This search looks for the biaxial strain in the (001) plane that brings the mean nearest-neighbour distance of WMoO6 (P4mm) to 1.841 Å within 0.002 Å, using SIESTA with LDA. The settings available for a run are -2, -1, 0, +1 and +2 %, and nothing in between.

To begin, we calculate at 0 %. The result is 1.818 Å.

The result so far is too low. Since stretching a crystal usually moves its atoms apart, the next run moves to +1 %, which gives 1.829 Å.

Drawing a straight line through the last two points puts the target near +2.1 %. We run at +2 %, the closest setting we can use, and get 1.841 Å.

This meets the target within the tolerance. The search took three runs in total.